The goal is a density of 6.328 g/cm³, within 0.090 g/cm³. The candidates are 15 crystals that contain zinc. We compute them one by one using MACE-MPA-0+D3(BJ) in MACE.

Each candidate comes with a known mean atomic mass. The table shows these values.

| candidate | structure | mean atomic mass (u) |
|---|---|---|
| Zn3Cd5Te8 | Cm | 111.19 |
| ZnPbSeS | P3m1 | 95.90 |
| Mg3Zn2CdO6 | P3m1 | 34.34 |
| Zn2Cd2GePbO8 | Pmm2 | 54.53 |
| Mg5ZnO6 | P-4m2 | 23.57 |
| Zn2AlGa3O8 | R-3m | 35.35 |
| ZnBe3Te2SeS | Cm | 57.33 |
| Mg3ZnSiGeO8 | P3m1 | 26.21 |
| Zn3Be2Se2S3 | R3m | 46.83 |
| ZnCd3Te2Se2 | Cmm2 | 101.97 |
| Zn3BeO4 | P3m1 | 33.64 |
| MgZnFeH6 | F-43m | 16.84 |
| Mg2Zn2SiSnO8 | Imm2 | 32.44 |
| ZnSn7O8 | I4mm | 64.02 |
| Cu2ZnSnS4 | I-42m | 54.93 |

Earlier results for crystals that contain zinc show a trend. Those with a higher mean atomic mass mostly have a higher density. We use this to guide the choice.

We calculate ZnSn7O8 first and get 6.005 g/cm³.

Too low. We move to ZnPbSeS, whose mean atomic mass is higher at 95.90 u. That gives 6.314 g/cm³.

That result falls inside the tolerance. The search ends here with this crystal, after two runs.